The question here is which of 8 crystals of two elements has a maximum zone-centre phonon frequency without LO shift of 370 cm⁻¹, within 40 cm⁻¹. We calculate the maximum zone-centre phonon frequency without LO shift for one candidate at a time with rVV10 in the unnamed code. We start from the volume per atom of the candidates, which earlier calculations have already provided.

| candidate | volume per atom (Å³) |
|---|---|
| VS2 (P6_3mc) | 17.86 |
| WS2 (P6_3/mmc) | 18.61 |
| GeSe (Pnma) | 25.04 |
| BN (P-6m2) | 9.09 |
| SnS2 (CdI2 type) | 23.59 |
| ZrS2 (CdI2 type) | 23.07 |
| HfS2 (CdI2 type) | 22.72 |
| H4C5 (P2_1/c) | 9.22 |

To choose among the candidates, we lean on earlier results for crystals of two elements. In those, a larger volume per atom mostly came with a lower maximum zone-centre phonon frequency without LO shift.

Starting with ZrS2 (CdI2 type), we get 311 cm⁻¹.

That is too low, so we pick a crystal with a smaller volume per atom next: HfS2, whose volume per atom is 22.72 Å³. It gives 321 cm⁻¹.

The result is below the target, so we move to a smaller volume per atom and try WS2 (P6_3/mmc), at 18.61 Å³. It gives 418 cm⁻¹.

We stopped here without a match. Going by the results so far and the rule we searched with, the crystal we want should have a volume per atom between 18.61 Å³ and 22.72 Å³, but none of the untried candidates falls in that range. The closest we got was WS2 (P6_3/mmc), at 418 cm⁻¹.